The question addressed here is which pressure gives AlAuO2 (R-3m) a lattice parameter c of 18.672 Å, with a tolerance of 0.020 Å. The answer is obtained from PBE calculations in Quantum ESPRESSO. Runs can be carried out at 0, 1.5, 3 and 6 GPa only.

Starting at 0 GPa, the value obtained is 19.034 Å. At this stage the result is too high. It is known that pressure usually shortens the lattice parameters. The search therefore moves to 3 GPa, where the calculated value is 18.842 Å. On a linear estimate from the last two runs, the target lies near 5.7 GPa. The closest setting available is 6 GPa, and the result there is 18.679 Å. This result is within the tolerance, and the search ends after three runs.